Among 11 crystals with the wurtzite structure, one with a transverse speed of sound of 1.4 km/s, within 0.1 km/s, is sought. Candidates are calculated one at a time with PBEsol in the unnamed code. For all candidates, the mean atomic mass is known in advance:

```
candidate  mean atomic mass (u)
GeSn                         96
GeC                          42
GePb                        140
HgS                         116
GaP                          50
GaN                          42
ZnSe                         72
CdSe                         96
MgO                          20
HgSe                        140
BN                           12
```

Earlier results for crystals with the wurtzite structure show that those with a higher mean atomic mass mostly have a lower transverse speed of sound. The choice of candidate follows this rule.

1. The search starts with BN, which gives 10.5 km/s.
2. Since the result is too high, HgSe is taken next, with its higher mean atomic mass of 140 u. It gives 1.3 km/s.

The result meets the target of 1.4 km/s within the tolerance, so this is the crystal sought.